Candidates from a set of 12 crystals that contain palladium are calculated one at a time with PBEsol in Quantum ESPRESSO 7.5, until one shows a maximum atomic spin moment of 3.80 μB within 0.10 μB. Earlier calculations provide the volume per atom for every candidate, as the following table shows.

```
candidate           volume per atom (Å³)
CoNiPd (P3m1)                      12.04
FePd (R-3m)                        13.33
Mn7Pd6Pt (P4/mmm)                  14.40
CoNi2Pd (P2/m)                     11.63
Mn2Co3Pd (P3m1)                    11.19
CoNi2Pd3 (Amm2)                    12.78
MnCo2Pd5 (Pm)                      13.58
Li3PdOs3O8 (R-3m)                  10.21
Fe2Ni3Pd2Pt (Pmm2)                 12.46
Fe2NiPd (Pmm2)                     12.09
Co2PdPt3Si3 (Amm2)                 13.39
CoNi2Pd (P3m1)                     11.69
```

In earlier results for crystals that contain palladium, the maximum atomic spin moment is mostly larger where the volume per atom is larger. This guides which candidate we examine next.

1. We start with CoNiPd, whose maximum atomic spin moment comes out at 1.91 μB.
2. Being below the target, this points to a crystal with a larger volume per atom, and Mn7Pd6Pt, at 14.40 Å³, yields 3.86 μB.

This crystal is the one sought, and the search ends.